# Finding the biaxial strain in the (0001) plane that gives LuYRu6C4 (P6/mmm) a set volume per atom

The biaxial strain in the (0001) plane is sought at which the volume per atom of LuYRu6C4 (P6/mmm) comes to 12.53 Å³ (tolerance 0.02 Å³). Method: SevenNet-l3i5 in SevenNet 0.13.0. The calculations can be run at 0, +0.75, +1.5 and +2.25 % and at no other setting.

The first run, at +2.25 %, gives 12.88 Å³.

Value too high. Since stretching a crystal usually gives it more volume, next: +0.75 %, giving 12.65 Å³.

A linear estimate puts the target at about -0.03 %, so 0 % is next and gives 12.54 Å³.

The target of 12.53 Å³ is met within the tolerance, and the search stops here.

In order, the runs were as follows.

```
strain (%),volume per atom (Å³)
2.25,12.88
0.75,12.65
0,12.54
```